**Locating the biaxial strain in the (001) plane at which CsMgF3 (cubic perovskite) reaches a set volume per atom**

Using UPET with PET-MAD-S 1.6, we vary the biaxial strain in the (001) plane for CsMgF3 (cubic perovskite) until its volume per atom comes to 14.99 Å³, within 0.02 Å³. Only the settings 0, +0.8, +1.6 and +2.4 % can be computed, and the search is restricted to them.

A first run at 0 % yields 14.73 Å³.

The value so far is too low. Since stretching a crystal usually gives it more volume, the next run moves to +0.8 %. It gives 14.86 Å³.

A linear estimate from the last two runs puts the target near +1.60 %. We run at +1.6 %, the closest available setting, and obtain 14.99 Å³.

This is within the tolerance, so the search stops here.

Below, the runs described above are listed in the sequence in which they were made.

| strain (%) | volume per atom (Å³) |
|---|---|
| 0 | 14.73 |
| 0.8 | 14.86 |
| 1.6 | 14.99 |